The aim is to find the biaxial strain in the (0001) plane that brings the electronic permittivity of SrCa2As2 (P-3m1) to 6.396 within 0.006, using r2SCAN calculations performed in the unnamed plane-wave code. The available runs are restricted to the settings -2.4, -1.2, 0, +1.2 and +2.4 %.

A first calculation at 0 % gives 6.425. As the value is too high and its dependence on the setting is not yet known, the next run is placed at +2.4 %. It gives 6.550.

The last step led away from the target, so the search turns to the other side, at −1.2 %, which yields 6.393. The result agrees with the target of 6.396 within the tolerance, so no further run is needed.